### Finding a crystal with a given density of states near the Fermi level among crystals that contain ruthenium

Among 10 crystals that contain ruthenium, we looked for one with a density of states near the Fermi level of 0.74 states/eV per atom, allowing 0.04 states/eV per atom, and evaluated the candidates one by one with rSCAN in VASP 6.6.1. The crystal structures had been relaxed beforehand with PBE.

We already had the mean atomic mass of each candidate, listed here.

| candidate | structure | mean atomic mass (u) |
|---|---|---|
| NbRu2 | cubic Laves | 98.3 |
| SrRuO3 | I4/mcm | 47.3 |
| ScPdRu | Imma | 84.1 |
| RuBiO3 | R3m | 71.6 |
| TiTaRu4 | F-43m | 105.5 |
| SrCaRu2O6 | P4/mmm | 42.6 |
| LaRu3Si2 | P6/mmm | 83.0 |
| NbRuO4 | Cmmm | 43.0 |
| ZnNiRuSn | P4mm | 86.0 |
| TaRu | CsCl type | 141.0 |

The choice is guided by earlier results for crystals that contain ruthenium, in which a higher mean atomic mass mostly came with a higher density of states near the Fermi level.

Starting with NbRuO4, we obtain 0.39 states/eV per atom. This is too low, so we turned to a crystal with a higher mean atomic mass: RuBiO3, whose mean atomic mass is 71.6 u, gives 0.32 states/eV per atom. The result for RuBiO3 moved away from the target, against the rule of thumb, so the mean atomic mass is clearly not all that counts. We continued the search nonetheless. Since the result is too low, we chose NbRu2, whose mean atomic mass is higher at 98.3 u, and obtained 1.19 states/eV per atom. A straight line through the last two results puts the target at a mean atomic mass of about 84.5 u. Of the remaining candidates, ScPdRu (84.1 u) comes nearest, and it gives 0.71 states/eV per atom. That is close enough to the target, 0.74 states/eV per atom, and the search ends with this crystal after four runs.